### Search over biaxial strain in its plane for a target effective hole mass of ScSbTe2Se (single layer)

Which biaxial strain in its plane gives ScSbTe2Se (single layer) an effective hole mass of 0.255 mₑ within 0.001 mₑ? Calculations with r2SCAN in VASP answer this. Calculations are available only at 0, +1, +2 and +4 %.

At 0 %, the first calculation yields 0.251 mₑ. Since the first run, at the extreme setting, came out too low, the search can only move in one direction. +1 % comes next and gives 0.253 mₑ. A straight line through the two latest results crosses the target at roughly +2.0 %. With +2 % as the nearest available setting, the run gives 0.255 mₑ. The tolerance is met, and the search concludes.